The question considered here is which biaxial strain in the (0001) plane brings the volume per atom of SiO2 (P3_221) to 13.1 Å³, to within 0.1 Å³. It is answered by calculations in VASP 6.6.1 with PBE. Runs were possible at -3, -2, -1 and 0 % only, and the discussion below is confined to these settings.

The first calculation, at −2 %, gives 12.9 Å³.

At −1 %, the calculation gives 13.2 Å³. This setting was selected because the preceding value was too low and because stretching a crystal usually gives it more volume.

The result agrees with the target of 13.1 Å³ to within the tolerance, so no further runs are required.

Interpolation between the calculated points indicates that exactly 13.1 Å³ would correspond to a setting of about −1.33 %.